The search is for a crystal among 11 crystals that contain germanium whose maximum zone-centre phonon frequency without LO shift is 369 cm⁻¹ within 30 cm⁻¹. Calculations with PET-OMAD-S in UPET 0.3.1 are done for one candidate at a time.

From earlier calculations, volume per atom is available for every candidate and is given in the table below.

| candidate | volume per atom (Å³) |
|---|---|
| HfGe2Pb (P-4m2) | 29.838 |
| YGe (Cmcm) | 22.034 |
| Ge3SnS4 (Cmmm) | 20.153 |
| SiGe2PbO8 (Cmm2) | 10.093 |
| Ni3Ge (Cu3Au type) | 10.931 |
| Si4GeSn (Cm) | 22.463 |
| GePbTeSe (R3m) | 27.253 |
| Sr5Ge3H (I4/mcm) | 27.828 |
| GeSn3Pb3 (Cm) | 35.538 |
| ZrSi2GeO8 (P3) | 18.792 |
| Ge3C5 (P-43m) | 10.117 |

For crystals that contain germanium, earlier results show that a larger volume per atom mostly goes with a lower maximum zone-centre phonon frequency without LO shift. This was used to guide the choice.

1. The first candidate is Sr5Ge3H, for which a maximum zone-centre phonon frequency without LO shift of 793 cm⁻¹ is obtained.
2. Too high a value is obtained, so the search moves to a larger volume per atom. GeSn3Pb3, at 35.538 Å³, gives 191 cm⁻¹.
3. This is too low, so a crystal with a smaller volume per atom is taken next: HfGe2Pb, with a volume per atom of 29.838 Å³. It gives 226 cm⁻¹.

The search is concluded without a match. Based on the results so far and the selection rule used, the sought crystal should have a volume per atom between 27.828 Å³ and 29.838 Å³, but none of the untried candidates falls in that range. The closest result, 226 cm⁻¹, was obtained for HfGe2Pb.